Volume per atom and the pressure of Ni (diamond)

The target was a pressure of -5.9 GPa, within 0.5 GPa, for Ni (diamond), to be reached by choosing the volume per atom. The calculations were done with PBE in the unnamed plane-wave code. No runs were possible at settings other than 15.89, 16.552, 17.214 and 17.876 Å³.

At 16.552 Å³, the first result was 0.0 GPa.

The value so far was too high. Since a smaller volume means a higher pressure, the next run used 17.214 Å³, which gave -3.3 GPa.

From the last two runs, a linear estimate placed the target near 17.74 Å³. The closest setting that could be used was 17.876 Å³, where the value was -5.8 GPa.

This met the target within the tolerance. In all, three runs were made.